The question is at which strain along [010] under uniaxial stress the minimum direct gap of CuAgS (Pnma) reaches 0.673 eV, within 0.008 eV. It is answered by PBE calculations in VASP. Runs may be carried out at 0, +0.5, +1 and +1.5 %, and at no other settings.

A starting run at 0 % yields 0.569 eV. Too low a value was returned by the first run, made at an extreme setting. This left settings on a single side, of which +0.5 % was taken next. It gave 0.615 eV. The linear estimate from the last two runs is about +1.13 %. At +1 %, the closest setting available, 0.656 eV is obtained. The last step went the right way but not far enough, so +1.5 % is tried next. It gives 0.696 eV. Since no setting lies between +1 % and +1.5 %, and neither of their results is within the tolerance of the target, the search stops here. The target of 0.673 eV is bracketed by the two results. The closest result is 0.656 eV, at +1 %, and a straight-line estimate gives about +1.21 % for 0.673 eV.